The task is to find, among 10 crystals that contain scandium, a crystal with a bulk modulus of 30 GPa. The tolerance is 5 GPa. The calculations use optB88-vdW in CP2K 2026.2, one candidate at a time. Earlier calculations give the volume per atom of each candidate. The table lists them.

| candidate | structure | volume per atom (Å³) |
|---|---|---|
| ScAgO2 | R-3m | 14.04 |
| Sc2Te2Se | R-3m | 28.07 |
| ScPt3 | Cu3Au type | 16.09 |
| ScAg | CsCl type | 20.22 |
| LaSc3As4 | Pm-3m | 23.45 |
| YScAlN3 | P3m1 | 11.54 |
| ScPd3 | Cu3Au type | 16.05 |
| ScInN2 | P3m1 | 15.30 |
| Sc2AgAu | Heusler | 19.65 |
| ScPt | CsCl type | 17.86 |

Earlier results for crystals that contain scandium help here. In them, volume per atom and bulk modulus mostly move in opposite directions. The choice of candidate follows from this. Sc2AgAu is the first candidate. It gives a bulk modulus of 99 GPa. This is above the target. A larger volume per atom should help. Sc2Te2Se has a volume per atom of 28.07 Å³, and its result is 32 GPa. This value is close enough to 30 GPa. The search is complete after two runs.